Which of 9 crystals that contain molybdenum has a bulk modulus of 54.72 GPa, within 0.20 GPa? The bulk modulus is calculated with r2SCAN+D3(BJ) in the unnamed plane-wave code, one candidate at a time. The mean nearest-neighbour distance of each candidate is known from earlier calculations:

| candidate | structure | mean nearest-neighbour distance (Å) |
|---|---|---|
| WMoO4 | Cm | 2.02 |
| WMoSe2S2 | P3m1 | 2.45 |
| WMoSe2S2 | P-6m2 | 2.47 |
| TaMoS4 | P-6m2 | 2.43 |
| WMoSe3S | P3m1 | 2.49 |
| NbMoS4 | P-6m2 | 2.44 |
| WMoS4 | P-6m2 | 2.40 |
| WMoSeS3 | P3m1 | 2.42 |
| NbMoS4 | C2/m | 2.42 |

In crystals that contain molybdenum, as earlier results show, the bulk modulus mostly falls as the mean nearest-neighbour distance rises: a larger mean nearest-neighbour distance goes with a lower bulk modulus. This guides the search. For a start, WMoSe2S2 (P3m1) is taken. Its bulk modulus is 57.30 GPa. The value lies above the target, so the next candidate needs a larger mean nearest-neighbour distance. WMoSe2S2 (P-6m2), with 2.47 Å, gives 56.87 GPa. That is too high, so the next candidate has a larger mean nearest-neighbour distance: WMoSe3S, with 2.49 Å. It gives 54.66 GPa. That matches the target of 54.72 GPa, so this is the crystal sought. The search stops here.